Selecting crystals that contain nitrogen by their band gap: a worked example

The question is which of 9 crystals that contain nitrogen reaches a band gap of 2.79 eV, to within 0.08 eV. Each candidate is calculated separately with RS-DDH, using VASP. The structures used here are not relaxed with the same method. They were relaxed earlier with r2SCAN. Below, the candidates are listed together with their mean atomic mass, which is known beforehand.

```
candidate          mean atomic mass (u)
AgPN2 (I-42d)                      41.7
Ag2AsPN4 (I-4)                     47.2
GeN2 (Pa-3)                        33.5
InAlN2 (Pmn2_1)                    42.5
MoN2 (P6_3/mmc)                    41.3
AgAsN2 (I-42d)                     52.7
GaN (zinc blende)                  41.9
AlN (P4_2/mnm)                     20.5
ZnGeN2 (Pna2_1)                    41.5
```

Among crystals that contain nitrogen, a higher mean atomic mass mostly goes with a smaller band gap, as earlier results show. We use this to choose among the candidates.

1. The first calculation is for AgPN2 and gives 3.58 eV.
2. The value exceeds the target, so a crystal with a higher mean atomic mass comes next. For Ag2AsPN4, with 47.2 u, the result is 2.74 eV.

No further crystals need to be checked, because this result is within the tolerance. This crystal is the one that was looked for.